Tuning the lattice parameter c of TiCu3O4 (P2/m) through the pressure

This page records a search for the pressure that gives TiCu3O4 (P2/m) a lattice parameter c of 5.977 Å, within 0.001 Å. All runs were made with PBEsol in VASP 6.6.1. Runs can be performed at the following settings only: 0, 1.5, 3 and 4.5 GPa.

A first run at 1.5 GPa gives 5.969 Å.

It is known that pressure usually shortens the lattice parameters. With the current value too low, the search was therefore moved to 0 GPa, which gave 5.978 Å.

This result is accepted, as it falls within the tolerance of the target. The search required two runs.